The question is which pressure gives MgZn3Se2S2 (P3m1) a lattice parameter a of 3.9407 Å, to within 0.0070 Å, and it is answered by PBE+D3(BJ) calculations in SIESTA 5.4.2. Calculations are available only at 0, 2, 4 and 8 GPa, so the answer has to be chosen from among these settings.

The search opens with a run at 0 GPa, which gives 3.9746 Å. As the value we have is too high, we use the fact that pressure usually shortens the lattice parameters to decide where to go next. This points to 4 GPa, for which the calculation gives 3.9030 Å. A linear estimate based on the last two runs gives about 1.9 GPa. The nearest possible setting, 2 GPa, yields 3.9361 Å. This is within the tolerance, so the search ends here after three runs.